The question is simple to state: what pressure gives ZnSnAs2 (I-42d) a density of 5.35 g/cm³, to within 0.03 g/cm³? Calculations with PBE in VASP provide the answer. I can only run the calculation at the following settings: 0, 1.5, 3 and 6 GPa.

My first run is at 0 GPa. The result is 5.27 g/cm³. My result is too low at this point. Since pressure raises the density, the next setting should be 1.5 GPa. It gives 5.41 g/cm³. I have to stop here without a setting that works. The target, 5.35 g/cm³, falls between the results for 0 GPa and 1.5 GPa, and these are adjacent settings. The nearer result belongs to 1.5 GPa (5.41 g/cm³). Linear interpolation gives about 0.9 GPa for the target.